There are 8 candidates, all crystals of space group Pmma. The goal is a maximum zone-centre phonon frequency without LO shift of 866.63 cm⁻¹, with a tolerance of 3.00 cm⁻¹. Calculations use MACE-MPA-0 in MACE, one crystal at a time.

The mean nearest-neighbour distance of every candidate is known from earlier calculations. It is listed below.

| candidate | mean nearest-neighbour distance (Å) |
|---|---|
| KCaIBr2 | 3.039 |
| HfTiGe2 | 2.694 |
| YZrNO2 | 2.112 |
| CsCaIBr2 | 3.126 |
| RbCaIBr2 | 3.079 |
| FeCoNi2 | 2.504 |
| Fe3Ni2Pt | 2.542 |
| InPd2Sb | 2.764 |

Earlier results cover crystals of space group Pmma. In these, the maximum zone-centre phonon frequency without LO shift is mostly lower where the mean nearest-neighbour distance is larger. The search uses this as a guide.

1. The opening candidate, RbCaIBr2, yields 188.13 cm⁻¹.
2. That is too low. The next candidate has a smaller mean nearest-neighbour distance: FeCoNi2, at 2.504 Å. It gives 255.82 cm⁻¹.
3. Too low. YZrNO2, with a smaller mean nearest-neighbour distance of 2.112 Å, comes next. It yields 866.36 cm⁻¹.

YZrNO2 meets the target with 866.36 cm⁻¹. The search took three runs.